### Band gap of Si5Ge6Sn (Pm) as a function of shear strain between [010] and [100]: locating a target value

The aim is to find the shear strain between [010] and [100] at which the band gap of Si5Ge6Sn (Pm) reaches 0.59 eV, to within 0.04 eV. This is answered with HSE06 calculations in VASP 6.6.1. The crystal structures were relaxed beforehand with PBE, a different method from the one used for the values here. Calculations can be run only at the following settings: 0, +1.8, +3.6 and +5.4 %.

A first calculation at 0 % returns 0.91 eV.

Next is +1.8 %, which gives 0.82 eV. It was chosen because the first run, at an extreme of the range, gave a value above the target, so only one side of the range was left to search.

The last two points, joined by a straight line, meet the target at around +6.4 %. Taking the nearest available setting, +5.4 %, the result is 0.49 eV.

On a linear estimate from the two most recent runs, the target lies near +4.3 %. A run at +3.6 %, the nearest available setting, gives 0.67 eV.

The search ends without a match. Settings +3.6 % and +5.4 % are neighbours, and their results bracket the target of 0.59 eV, yet both fall outside the tolerance. Of the two, +3.6 % comes closest, with 0.67 eV, and linear interpolation puts the target at roughly +4.4 %.